Calculations with PBEsol+D3 in SIESTA 5.4.2 search 8 crystals that contain hydrogen for a Debye temperature of 382.4 K, within 8.0 K. One candidate is calculated at a time.

The table lists the candidates with their mean nearest-neighbour distance. The values come from earlier calculations.

```
candidate         mean nearest-neighbour distance (Å)
K3NaH4 (Pm-3m)                                 2.7060
KH (rock salt)                                 2.7843
Rb4HCl3 (P4/mmm)                               3.1543
Ca4H7F (P-43m)                                 2.3114
Ca4H3F5 (P-43m)                                2.3316
KNaH2 (P4/mmm)                                 2.6159
KNa3H4 (Pm-3m)                                 2.5107
NaH (rock salt)                                2.3668
```

Among crystals that contain hydrogen, a larger mean nearest-neighbour distance mostly goes with a lower Debye temperature, according to earlier results. The search made use of this. The search starts with K3NaH4. The result is 342.7 K. The value is too low. The search moves to a smaller mean nearest-neighbour distance. KNaH2, with 2.6159 Å, gives 386.7 K. This crystal is therefore the one sought.